Here's a search through 8 films that contain germanium for a surface energy of 1.568 J/m² (tolerance 0.050 J/m²). Each surface energy is a SevenNet-0+D3(BJ) calculation in SevenNet, done one candidate at a time.

Earlier calculations give the following mean nearest-neighbour distance for the candidates:

```
candidate,crystal structure,film,mean nearest-neighbour distance (Å)
GeO2(100),rutile,4.4 Å,1.8347
Ca4SiGe(101),P4/mmm,8.2 Å,3.0470
Al2SiGeO7(010),Cm,7.8 Å,1.7268
GeSnO4(001),P2_1/c,10.2 Å,1.8973
SiGe2Pb3C6(10-10),P31m,5.2 Å,1.9015
SiGeN2O(100),P2_1,9.7 Å,1.6876
ZrGeO4(010),Cmmm,13.5 Å,1.9393
HfGeO4(010),Cmmm,10.0 Å,1.9447
```

Among films that contain germanium, the earlier data show mean nearest-neighbour distance and surface energy mostly moving in opposite directions: a larger mean nearest-neighbour distance usually means a lower surface energy. The choice of candidates follows that.

The first calculation is for SiGe2Pb3C6(10-10). It gives 0.564 J/m². Too low means going to a smaller mean nearest-neighbour distance. For SiGeN2O(100) (mean nearest-neighbour distance 1.6876 Å) the result is 1.831 J/m². Going by a straight line through the last two results, the target sits at roughly 1.7320 Å in mean nearest-neighbour distance. Next is Al2SiGeO7(010) (1.7268 Å), the closest match left, at 1.790 J/m². Since the result is above the target, I picked a crystal with a larger mean nearest-neighbour distance, GeSnO4(001) with 1.8973 Å, and got 1.533 J/m². This crystal fits 1.568 J/m², which means the search is over after four runs.